This search looks for a crystal with a Young's modulus of 55.9 GPa, within 1.0 GPa, among 11 crystals that contain tin. Each candidate is calculated separately with PBE+D3(BJ) as implemented in the unnamed plane-wave code.

Values of volume per atom for the candidates, as obtained in earlier calculations, are collected below.

```
candidate   structure  volume per atom (Å³)
GeSnF8           C2/m                 13.44
Nb2SnS6         P-3m1                 19.73
SiSnS4          P-4m2                 22.93
Hf3SnSe2S6       C2/m                 22.79
Pt2SnS6         P-3m1                 19.18
GeSn3S8         I-42m                 24.61
PtSnSe2S2          Pm                 21.24
Sn3Se2S4        P-3m1                 23.55
PtSnS4           P3m1                 20.55
NbSnSe2S2        P3m1                 22.01
PtSnTe4          P3m1                 27.65
```

Within crystals that contain tin, earlier results associate a larger volume per atom mostly with a lower Young's modulus, which guides the choice.

1. Starting with Pt2SnS6, the calculated Young's modulus is 80.8 GPa.
2. Since the value exceeds the target, the search moves to a larger volume per atom and takes GeSn3S8 (24.61 Å³). Its result is 37.6 GPa.
3. From the last two results, a linear estimate locates the target at a volume per atom of about 22.31 Å³. NbSnSe2S2, at 22.01 Å³, is the closest candidate left and gives 61.5 GPa.
4. A straight line through the last two results places the target at a volume per atom of about 22.62 Å³. Of the remaining candidates, Hf3SnSe2S6 comes closest, at 22.79 Å³, and gives 56.3 GPa.

This meets the target within the tolerance, and the crystal sought is thus identified.